The task is to identify which of 12 crystals that contain cobalt reaches a formation energy of -0.45 eV/atom within 0.02 eV/atom. Calculations with SevenNet-0 in SevenNet treat one candidate at a time.

The table below lists the mean nearest-neighbour distance of every candidate, taken from earlier calculations.

| candidate | mean nearest-neighbour distance (Å) |
|---|---|
| Co2NiPt (I4/mmm) | 2.5735 |
| CoNi2PdSi8 (Pmm2) | 2.3403 |
| Nb7Co6 (R-3m) | 2.5511 |
| TaNbCo6 (P4/mmm) | 2.5724 |
| CoPd3Si2Ge2 (Pm) | 2.3805 |
| Ti2TaNbCo12 (I4/mmm) | 2.5432 |
| MnCoNiPd (Pmm2) | 2.4821 |
| CoNi3Si4 (Pm) | 2.2942 |
| Co3IrSi8 (Cmmm) | 2.3231 |
| Co3RuSiGe (Pm) | 2.3649 |
| Fe2Co3Ni3 (P4mm) | 2.4792 |
| Al2CoCu (Heusler) | 2.5130 |

For crystals that contain cobalt, earlier results indicate that the mean nearest-neighbour distance and the formation energy mostly rise together: a larger mean nearest-neighbour distance tends to accompany a higher formation energy. The choice of candidates follows this.

Starting with CoNi2PdSi8, the formation energy is found to be -0.38 eV/atom. The result lies above the target. The search therefore moves to CoNi3Si4, whose mean nearest-neighbour distance is smaller at 2.2942 Å, and obtains -0.54 eV/atom. A linear estimate from the last two results puts the target near a mean nearest-neighbour distance of 2.3201 Å. The nearest remaining candidate is Co3IrSi8 (2.3231 Å), which yields -0.46 eV/atom. The crystal therefore meets the requirement, and no further candidate is examined.